**CdTe (zinc blende) with the pressure varied to match a required band gap**

The exercise asked at which pressure the band gap of CdTe (zinc blende) reached 0.985 eV, within 0.010 eV. Calculations with LDA in SIESTA were used to answer it. Only 0, 1, 2 and 4 GPa were open to calculation, so the answer had to be chosen from among these values.

The first run, at 0 GPa, gave 0.707 eV. With the first run at the end of the available range and its result too low, every remaining candidate lay on one side. We took 2 GPa next and obtained 0.854 eV.

From the last two runs, a linear estimate put the target at about 3.8 GPa. The nearest setting we could use was 4 GPa. It gave 0.990 eV. The value was within the tolerance of the target, which ended the search.

For reference, the runs were tabulated as follows, in the sequence in which they were performed.

```
pressure (GPa)  band gap (eV)
0                       0.707
2                       0.854
4                       0.990
```